Finding the right biaxial strain in the (0001) plane for a chosen minimum direct gap in WMoSe2S2 (P-6m2)

At which biaxial strain in the (0001) plane does the minimum direct gap of WMoSe2S2 (P-6m2) reach 0.971 eV, give or take 0.030 eV? Calculations with r2SCAN in GPAW can answer that. The crystal structures were relaxed beforehand with PBE+D3(BJ), a different method from the one used for these values. The possible settings are -3, -1.5, 0 and +1.5 %. Runs at other values are not an option.

To begin with, a run at 0 % gives 0.740 eV. It is too low so far, but one run alone cannot tell us which way to move. A second run at +1.5 % gives 0.556 eV. The linear estimate from the last two runs is about -1.9 %. The nearest setting to that is -1.5 %, and the run there gives 0.950 eV. This meets the target of 0.971 eV within the tolerance, so no further runs are needed. In all, the search took three runs.